Which of 14 crystals that contain nickel has a density of 11.3 g/cm³, to within 0.2 g/cm³? To answer this, the density is calculated for individual candidates in turn, using PET-MAD-S 1.6 in UPET 0.3.1.

The mean atomic mass of each candidate is already known and is listed below.

| candidate | mean atomic mass (u) |
|---|---|
| HfNiGe (Pnma) | 103 |
| Ga4Ni3Pt (R3) | 81 |
| HfNiSi2 (Pmm2) | 73 |
| Ni2AgSn (Heusler) | 86 |
| Ni2Cu3Pd4Sn3 (P3m1) | 91 |
| TiAl2Ni (Pmc2_1) | 40 |
| NiP2 (Pa-3) | 40 |
| KIn9CoNi (P-6m2) | 99 |
| LiNiClO6 (P312) | 22 |
| FeNiB2 (Pmn2_1) | 34 |
| Ni2CuSn (Heusler) | 75 |
| Al2NiRu (Heusler) | 53 |
| Al5NiCuPt2 (P3m1) | 72 |
| LaNi2Si (R-3m) | 71 |

Within crystals that contain nickel, earlier results show a higher density for most of those with a higher mean atomic mass. This serves as a guide in choosing among the candidates.

1. The initial candidate is Ni2CuSn, which gives 9.6 g/cm³.
2. The result lies below the target, so Ni2Cu3Pd4Sn3 is taken next because of its higher mean atomic mass of 91 u. It gives 10.2 g/cm³.
3. Since the result falls short of the target, the next candidate should have a higher mean atomic mass. This is HfNiGe (103 u), which gives 11.3 g/cm³.

This is the crystal that was sought, and the search ends.